## Which pressure gives NaCl (rock salt) the wanted elastic constant C12

Runs with PBEsol in Quantum ESPRESSO determine at which pressure the elastic constant C12 of NaCl (rock salt) equals 19.81 GPa, within 0.40 GPa. We can run calculations only at 0, 2, 4 and 6 GPa.

At 0 GPa, the first calculation yields 11.31 GPa. The opening run at the extreme setting falls short of the target. This leaves settings on one side only, and 2 GPa comes next, with a result of 14.26 GPa.

The last two runs, joined by a straight line, point to roughly 5.8 GPa. At 6 GPa, the nearest available setting, the result is 19.80 GPa. The target of 19.81 GPa is met within the tolerance, so no further run is needed.